The task is to pick, from 15 crystals that contain phosphorus, a crystal whose density is 3.867 g/cm³, within 0.100 g/cm³. The density is computed with PBEsol in the unnamed code, one candidate after another.

As a guide, the mean atomic mass of all candidates is listed here.

| candidate | mean atomic mass (u) |
|---|---|
| NaPN2 (I-42d) | 20 |
| AlGa2AsP2 (P3m1) | 51 |
| CaMnPBr (P4/mmm) | 51 |
| Al3AsP2 (P3m1) | 36 |
| AlSb4As3P2 (I-4m2) | 80 |
| Ba2Ag2SbP (P-6m2) | 107 |
| Al4Sb2PN (R3m) | 50 |
| SbPO4 (P2_1/m) | 36 |
| Ga8As4P3N (R3m) | 60 |
| Ga6SbAs2P3 (Pm) | 65 |
| AlPSe2S2 (C2) | 47 |
| LiTaInP3 (Ama2) | 66 |
| InP (zinc blende) | 73 |
| Al4GaInAs2P4 (C2) | 47 |
| InP (NiAs type) | 73 |

Earlier results for crystals that contain phosphorus suggest that a higher mean atomic mass usually goes with a higher density, and we use that to guide the choice.

1. For the first calculation I took Ba2Ag2SbP. The result is 6.401 g/cm³.
2. The value is above the target. A crystal with a lower mean atomic mass is needed, so I took AlGa2AsP2 (mean atomic mass of 51 u), and it gives 3.991 g/cm³.
3. This is too high. Going to a lower mean atomic mass leads to AlPSe2S2, at 47 u, which gives 3.259 g/cm³.
4. That falls short, so the next candidate is Al4Sb2PN, with a higher mean atomic mass of 50 u. Its result is 3.791 g/cm³.

With this result the crystal counts as a match for 3.867 g/cm³, and no further candidates need to be checked.